Among 11 crystals of space group R-3m, we look for a Young's modulus of 85.37 GPa within 20.00 GPa. Candidates are run one after another, with PET-MAD-S 1.6 in UPET.

The table lists the volume per atom of each candidate from earlier calculations.

```
candidate	volume per atom (Å³)
In2TeSe	27.75
BaSrF4	17.99
CaP2C	26.77
Li7Ag2N3	11.58
Ti2GaC	13.63
Si3Ge3N8	9.03
Zr2HfAl2N5	10.60
Y2ScInN4	13.26
K4BrCl3	32.26
Zr2Hf2PC3	14.10
SiGe5N8	9.57
```

In crystals of space group R-3m, a lower Young's modulus mostly goes with a larger volume per atom, according to earlier results. This guides the search.

For In2TeSe, the first candidate, the Young's modulus is 47.94 GPa.

Below target. CaP2C has a smaller volume per atom, 26.77 Å³, and gives 17.18 GPa.

Against the rule of thumb, CaP2C moves away from the target. The volume per atom is not all that matters. Since the result is too low, the next candidate has a smaller volume per atom: Zr2Hf2PC3, at 14.10 Å³, giving 330.84 GPa.

The value is above the target. We move to a larger volume per atom and try BaSrF4 (17.99 Å³), which gives 80.07 GPa.

This crystal fits, and the search is done after four runs.